A computational search of crystals of space group Pm that contain nitrogen for a specified band gap

Which of 11 crystals of space group Pm that contain nitrogen has a band gap of 2.33 eV, within 0.09 eV? We calculate the band gap one candidate at a time with PBE in VASP 6.6.1. The table lists the mean nearest-neighbour distance for every candidate, taken from previous calculations.

```
candidate	mean nearest-neighbour distance (Å)
Ga4SbAs2N	2.2652
Si3Ge2SnN8	1.7920
Ta2NbCN2	2.0995
In4SbAs2N	2.4639
Sc5Al3N8	2.1381
Al4SbAs2N	2.2241
Hf2GeSn3N8	1.9960
ZrSi2N4	1.8006
Ti4Ru2C3N3	2.0617
Ga5InN6	1.9778
V3In3N8	1.8813
```

Earlier results for crystals of space group Pm that contain nitrogen show that a larger mean nearest-neighbour distance mostly goes with a smaller band gap, which guides the choice of candidates.

1. The first candidate is V3In3N8, with a band gap of 1.30 eV.
2. The result falls short of the target. We turn to Si3Ge2SnN8, whose mean nearest-neighbour distance is smaller at 1.7920 Å, and obtain 2.35 eV.

This crystal meets the target of 2.33 eV within the tolerance, so the search stops here.